We run VASP 6.6.1 with PBEsol on SiGe (wurtzite) and change the biaxial strain in the (10-10) plane until the density lands on 3.84 g/cm³, within 0.01 g/cm³. Here the calculations cover 0, +0.8, +1.6 and +2.4 % and no other settings.

We begin with 0 %, which gives 3.94 g/cm³. Right now we are too high. Here the physics helps: stretching a crystal usually lowers its density. That points us to +0.8 %, which gives 3.89 g/cm³. We take a linear estimate through the last two runs: about +1.60 %. The nearest available setting, +1.6 %, gives 3.84 g/cm³. We now hit 3.84 g/cm³ within the tolerance, which finishes the search after three runs.

The table below lists every run from above, in the order we ran them.

| strain (%) | density (g/cm³) |
|---|---|
| 0 | 3.94 |
| 0.8 | 3.89 |
| 1.6 | 3.84 |